The question was which of these 10 films with (11-20) faces has a surface energy of 0.7 J/m², give or take 0.1 J/m². I ran the candidates one by one with PET-OMAD-S in UPET.

Earlier calculations give the mean nearest-neighbour distance for each candidate:

| candidate | crystal structure | film | mean nearest-neighbour distance (Å) |
|---|---|---|---|
| ZrTiC(11-20) | R3m | 6.4 Å | 2.0774 |
| CdTe(11-20) | wurtzite | 9.2 Å | 2.7635 |
| LiTaO3(11-20) | R3c | 5.2 Å | 1.8646 |
| Pb2SeS(11-20) | R-3m | 6.4 Å | 2.8215 |
| HfTi2(11-20) | P-6m2 | 11.6 Å | 2.7327 |
| VGe2Sb(11-20) | R3m | 5.5 Å | 2.5040 |
| TiTaCN(11-20) | R3m | 4.6 Å | 2.0875 |
| MoC(11-20) | WC type | 5.8 Å | 2.0685 |
| GaInS3(11-20) | R3c | 6.4 Å | 2.3249 |
| TaP(11-20) | WC type | 11.5 Å | 2.4916 |

Among films with (11-20) faces, a larger mean nearest-neighbour distance mostly goes with a lower surface energy. That guides the choice here. First up was ZrTiC(11-20). The result was 2.5 J/m². The value was too high, so the next candidate needed a larger mean nearest-neighbour distance. VGe2Sb(11-20) has 2.5040 Å. Its result was 0.8 J/m². That matches 0.7 J/m² within the tolerance. This is the one. It took two runs.